**Searching among crystals of space group Fd-3m that contain oxygen for a given lattice parameter a**

Which of 9 crystals of space group Fd-3m that contain oxygen has a lattice parameter a of 8.92 Å, within 0.10 Å? To answer this, we calculate the lattice parameter a of one candidate after another with PBEsol in ABINIT 10.8.3.

Each candidate's mean atomic mass is known already, and the table below lists it.

| candidate | mean atomic mass (u) |
|---|---|
| LiGaO2 | 27.2 |
| Y2Hf2O7 | 58.8 |
| Y2Ti2O7 | 35.0 |
| SnO2 | 50.2 |
| CsGaO2 | 58.7 |
| NaTaO3 | 50.4 |
| SiO2 | 20.0 |
| GeO2 | 34.9 |
| TiO2 | 26.6 |

The choice is guided by a tendency seen in earlier results for crystals of space group Fd-3m that contain oxygen: a higher mean atomic mass mostly goes with a larger lattice parameter a. The first candidate is NaTaO3. Its lattice parameter a comes out as 10.38 Å. As the result is too high, we proceed to GeO2, whose mean atomic mass of 34.9 u is lower. The calculation gives 7.94 Å. As the result is too low, we proceed to SnO2, whose mean atomic mass of 50.2 u is higher. The calculation gives 8.86 Å. This crystal is therefore the one sought, and the search ends here.